Calculations with SevenNet-l3i5+D3(BJ) in SevenNet 0.13.0 were used to establish at which shear strain between [001] and [110] the mean nearest-neighbour distance of GeO2 (rutile) comes to 1.8813 Å, with a tolerance of 0.0010 Å. Calculations are available only at 0, +1.5, +3 and +4.5 %.

An initial calculation at 0 % resulted in 1.8945 Å.

The first run was made at the extreme end of the available settings, and its result was too high. Only settings on one side therefore remain, and +1.5 % was taken next. It gave 1.8893 Å.

Joining the last two results by a straight line puts the target at roughly +3.8 %. At +4.5 %, the nearest available setting, the result was 1.8791 Å.

As the results at +1.5 % and +4.5 % fall on either side of the target, +3 % was calculated next and gave 1.8841 Å.

No setting meets the target. The target of 1.8813 Å lies between the results for the neighbouring settings +3 % and +4.5 %, but neither is within the tolerance. The closest result, 1.8791 Å, was obtained with +4.5 %. Linear interpolation between the two results reaches the target at about +3.8 %.